The task was to find the pressure that brought the volume per atom of Ta2NbC3 (P-3m1) to 11.02 Å³, within 0.01 Å³. Calculations were done with PBE in GPAW. Only the settings 0, 1.5, 3 and 6 GPa were accessible to the calculations.

The first run, at 0 GPa, gave 11.22 Å³. The result so far was too high. It is known that pressure lowers the volume per atom, so 1.5 GPa was chosen next and gave 11.17 Å³. From a straight line through the last two points, the target lay at about 6.0 GPa. The run at 6 GPa, the nearest setting, gave 11.02 Å³. It was within the tolerance, so the search stopped there.